For ReCl6 (R-3), the pressure is sought at which the density comes to 4.365 g/cm³ within 0.040 g/cm³. The runs use r2SCAN+rVV10 in VASP. Calculations are available only at the following settings: 0, 2, 4 and 6 GPa.

A first run is made at 6 GPa. It gives 4.747 g/cm³. Because pressure raises the density and the value so far is too high, 4 GPa is the setting to try next. It gives 4.568 g/cm³.

The last two runs, joined by a straight line, meet the target at about 1.7 GPa. The run at 2 GPa, the nearest available, gives 4.342 g/cm³. This meets the target of 4.365 g/cm³: 2 GPa gives 4.342 g/cm³, after three runs.

The complete sequence of runs is summarised below.

| pressure (GPa) | density (g/cm³) |
|---|---|
| 6 | 4.747 |
| 4 | 4.568 |
| 2 | 4.342 |